### ZnSiN2 (P3m1): reaching a target mean nearest-neighbour distance by varying the pressure

Our aim is a mean nearest-neighbour distance of 1.7849 Å for ZnSiN2 (P3m1), within 0.0010 Å, by choosing the pressure. We find the right setting through PBE calculations done with VASP 6.6.1. Only the following settings can be computed: 0, 3, 6 and 9 GPa.

A first run at 0 GPa gives a value of 1.7918 Å. The result is too high. Physics helps with the next choice here: pressure usually brings the atoms closer together. Following this, we move to 6 GPa, which gives 1.7775 Å.

A linear estimate from the last two runs points to about 2.9 GPa. The nearest setting we can use is 3 GPa, and it gives 1.7844 Å. Since this falls within the tolerance, the search ends after three runs.